Task: tune the biaxial strain in the (110) plane until Al3AsP2 (I-4m2) has a volume per atom of 21.83 Å³, within 0.02 Å³. All runs are PET-OMat-S in UPET 0.3.1. The available settings are limited to -0.5, 0, +0.5 and +1 %, and the answer must be sought among these.

Run 1 at 0 % gives 21.72 Å³. The value so far is too low. Since stretching a crystal usually gives it more volume, the next run uses +1 %, which gives 21.94 Å³. Going by a linear estimate, about +0.50 %. The nearest setting is +0.5 %, giving 21.83 Å³. Close enough to 21.83 Å³, so we're done.